### H2SeC4N (P2_1/c): setting the lattice parameter c by pressure

We want to know at what pressure the lattice parameter c of H2SeC4N (P2_1/c) comes to 7.0464 Å, give or take 0.0200 Å. To find out, we run r2SCAN+D3(BJ) in the unnamed plane-wave code. Calculations are limited to this set: 0, 0.5, 1 and 1.5 GPa.

At 0 GPa, our first calculation gives 7.2115 Å. It helps to remember that pressure usually shortens the lattice parameters. Our value is too high, so 1 GPa is the next setting on the right side, and it gives 6.9649 Å.

A straight line through the last two runs reaches the target at about 0.67 GPa. The nearest setting available is 0.5 GPa, which gives 7.0556 Å. That is close enough to 7.0464 Å, and the search ends after three runs.

All runs from this page are collected below, in the order in which they were done.

| pressure (GPa) | c (Å) |
|---|---|
| 0 | 7.2115 |
| 1 | 6.9649 |
| 0.5 | 7.0556 |